Target: a bulk modulus of 31 GPa ± 1 GPa. Candidates: 13 crystals that contain chlorine. Method: PBE+D3(BJ), the unnamed code, one candidate per run. Earlier calculations give the following values of formation energy for the candidates.

| candidate | formation energy (eV/atom) |
|---|---|
| Zn3CdBr2Cl6 (P3m1) | -1.1395 |
| ZnCd3Br2Cl6 (P3m1) | -1.1541 |
| ScVCl8 (P2) | -1.5114 |
| Cd2BrCl3 (P3m1) | -1.1722 |
| Cd3Br5Cl (Cm) | -1.0944 |
| CaMg3Cl8 (C2/m) | -2.1295 |
| TaNbBr5Cl3 (P1) | -1.2240 |
| Nb2Br3Cl5 (P1) | -1.2879 |
| CaCdCl4 (P2/m) | -1.8697 |
| CdBiClO2 (P2_1/m) | -1.2633 |
| Cd2AsCl (P3m1) | -0.3421 |
| TiCl4 (P2/c) | -1.6758 |
| CdHgCl4 (C2/m) | -0.9489 |

Within crystals that contain chlorine, the formation energy and the bulk modulus have so far tended to rise together, those with a higher formation energy mostly having a higher bulk modulus. This informs the selection.

Candidate 1: Cd3Br5Cl. Result: 19 GPa. Below target. Next: Cd2AsCl, higher formation energy (-0.3421 eV/atom). Result: 31 GPa. That identifies the crystal in question, and the search stops here.